For InCoNi (P3m1), I searched for the biaxial strain in the (0001) plane that gives a density of states near the Fermi level of 1.066 states/eV per atom within 0.005 states/eV per atom, using PBEsol in GPAW. Only 0, +1, +2 and +3 % can be run, and nothing in between.

Starting at 0 % gives 1.011 states/eV per atom. Too low at the extreme setting means the remaining settings are all on one side. The next run uses +2 % and returns 1.063 states/eV per atom. That is close enough to 1.066 states/eV per atom to be within the tolerance, so no further runs are needed.